The question was at which biaxial strain in the (001) plane the mean nearest-neighbour distance of ZrTi3NbN5 (I4mm) would come to 2.1117 Å, with a tolerance of 0.0004 Å. Calculations with r2SCAN in VASP were used to answer it. The available settings were -1.2, 0, +1.2 and +2.4 %, and no runs were made at other values.

We started at 0 %, which gave 2.1204 Å. This came out too high, but one run alone did not show the direction, so a second run followed at -1.2 %, giving 2.1208 Å. The last step went the wrong way, so the next run was made on the other side, at +1.2 %. It gave 2.1179 Å. The result improved but still missed the target, so the search moved further, to +2.4 %, giving 2.1118 Å. This was within the tolerance, and the search ended there.